Goal: find the thickness of a film with (110) faces that brings the density of states near the Fermi level of YRuBi (half-Heusler) to 1.024 states/eV per atom within 0.010 states/eV per atom, using PBE calculations in Quantum ESPRESSO 7.5. I can run the calculation at 4.7, 7.1, 9.4 and 11.8 Å and at no other setting.

At 11.8 Å the result is 1.208 states/eV per atom. The first run was at the end of the setting range, and its value was too high. With only one direction left, I moved to 9.4 Å, which gave 1.075 states/eV per atom.

That step went the right way but not far enough, so I moved on to 7.1 Å. It gives 1.017 states/eV per atom. This value is acceptable, and I stopped the search.